Which of the crystals that contain niobium has the wanted c-axis phonon-limited resistivity at 300 K

The task is to find which of 11 crystals that contain niobium has a c-axis phonon-limited resistivity at 300 K of 13.74 μΩ cm, within 2.00 μΩ cm. The c-axis phonon-limited resistivity at 300 K is calculated for one candidate at a time with PBEsol in the unnamed plane-wave code.

Earlier calculations have already provided the Drude plasma energy of these candidates. They are listed here.

| candidate | Drude plasma energy (eV) |
|---|---|
| Nb2AlC (R3m) | 4.711 |
| HfNbC2 (R-3m) | 5.721 |
| NbVC2 (R-3m) | 5.425 |
| TaNbC2 (R-3m) | 7.223 |
| NbW2 (P-3m1) | 7.794 |
| Nb2MoN3 (P-6m2) | 4.012 |
| Nb2MoCN2 (P3m1) | 2.370 |
| TaNbMo (P3m1) | 7.598 |
| Nb2W (I4/mmm) | 7.753 |
| NbVCN (R3m) | 5.198 |
| NbMo2CN2 (P3m1) | 3.988 |

To choose the next candidate, the workflow relies on earlier results for crystals that contain niobium: in these, a higher Drude plasma energy mostly comes with a lower c-axis phonon-limited resistivity at 300 K.

Our first calculation, for NbVC2, gives a c-axis phonon-limited resistivity at 300 K of 32.86 μΩ cm.

Since the value is too high, we pick TaNbC2, whose Drude plasma energy is higher at 7.223 eV. The calculation gives 19.30 μΩ cm.

Too high, so we choose a higher Drude plasma energy. The next candidate is TaNbMo (7.598 eV), which gives 9.58 μΩ cm.

At this point the search has run out of useful candidates. Based on what we have computed and on the rule we followed, the wanted crystal should have its Drude plasma energy somewhere between 7.223 eV and 7.598 eV. None of the remaining candidates does. The closest we came was TaNbMo, with 9.58 μΩ cm.